**Finding a crystal with a wanted band gap among crystals that contain indium**

This search goes through 12 crystals that contain indium to find one with a band gap of 1.202 eV, within 0.100 eV. The band gap is calculated with HSEsol in the unnamed plane-wave code, one candidate at a time. These calculations start from structures that had already been relaxed with PBEsol.

We already know the mean atomic mass of all candidates. It is listed below.

```
candidate	structure	mean atomic mass (u)
AlInO3	R-3c	37.96
Al2In3Sb5	Imm2	100.72
InAgTeO	P3m1	91.57
Al2In3As5	Imm2	77.30
Ba2InPO6	P4/mmm	51.64
Al2In3P5	Imm2	55.33
AlGa2In3P6	C2	58.06
Sc2GaIn2N5	Cm	45.93
LaNb2InO7	I-4m2	50.14
Sc2AlIn2N5	Cm	41.66
GaIn4Sb3As2	R3m	104.41
AlGaInSb3	P3m1	96.13
```

Among crystals that contain indium, those with a higher mean atomic mass have mostly shown a smaller band gap in earlier results. That rule guides the choice here.

Starting with InAgTeO, the calculation yields 0.000 eV. That falls short, so the next candidate is AlGa2In3P6, with a lower mean atomic mass of 58.06 u. Its result is 2.004 eV. Using a straight line through the two latest results, the estimate is a mean atomic mass of about 71.47 u. Of the candidates left, Al2In3As5 (77.30 u) is closest, and its result is 1.200 eV. That value is close enough to the target of 1.202 eV, and this crystal is the one the search was after. It took three runs.